The search concerns Si2N2O (Cmc2_1) and asks which strain along [100] under uniaxial stress brings its band gap to 4.95 eV, within 0.02 eV. The answer is obtained from PBE calculations in GPAW. Calculations are available only at -2, -1, 0, +1 and +2 %.

A first calculation at +2 % yields 4.76 eV. A value that is too low at the very edge of the range leaves only one direction open. Accordingly, +1 % is tried next, with a result of 4.86 eV. A straight line through the last two runs reaches the target at about +0.1 %. The nearest available setting lies at 0 %, where the result is 4.95 eV. This lies within the tolerance, and no further runs are required.